A bulk modulus of 47.1 GPa, within 5.0 GPa, is the target. The 10 candidates are crystals of space group P4/mmm that contain oxygen, and each is calculated individually with MACE-MPA-0 in MACE. Earlier calculations give the mean nearest-neighbour distance of every candidate. These values are collected in the table below.

```
candidate  mean nearest-neighbour distance (Å)
SrCa2PbO                                  2.70
Ba3CaSb2O                                 2.84
SrSc2PbO6                                 2.23
LaLuAl2O6                                 2.01
CsNb2BiO7                                 2.14
BaZrSeO2                                  2.46
Sr2TiZnO6                                 2.12
Sr2TiIrO6                                 2.14
ZrHgSeO2                                  2.37
LaV2AgO6                                  2.10
```

Earlier results for crystals of space group P4/mmm that contain oxygen point to a relation between mean nearest-neighbour distance and bulk modulus. A larger mean nearest-neighbour distance mostly comes with a lower bulk modulus. The search is guided by this relation.

1. The first candidate, LaV2AgO6, gives 183.4 GPa.
2. Since the result lies above the target, a crystal with a larger mean nearest-neighbour distance is taken next: SrCa2PbO, at 2.70 Å, which gives 50.0 GPa.

With this result, the target of 47.1 GPa is met within the tolerance. The crystal sought has thus been found.